## Biaxial strain in the (0001) plane and the volume per atom of MgZnTe2 (P3m1)

The question addressed here is at which biaxial strain in the (0001) plane the volume per atom of MgZnTe2 (P3m1) comes to 31.8 Å³, allowing a deviation of 0.1 Å³. Calculations with PET-OMat-S, run in UPET, are used to answer it. The settings available for runs are -1, 0, +1 and +2 %, and each run uses exactly one of them.

The search begins at 0 %, where the result is 32.1 Å³.

The value so far was too high, and since stretching a crystal usually gives it more volume, the search moved to -1 %, which gave 31.6 Å³.

Between the neighbouring settings -1 % and 0 % the result passes the target of 31.8 Å³, but neither of them lands within the tolerance, and no setting satisfies the search. The nearest result belongs to -1 %, with 31.6 Å³. Interpolating linearly between the two gives an estimate of about -0.6 %.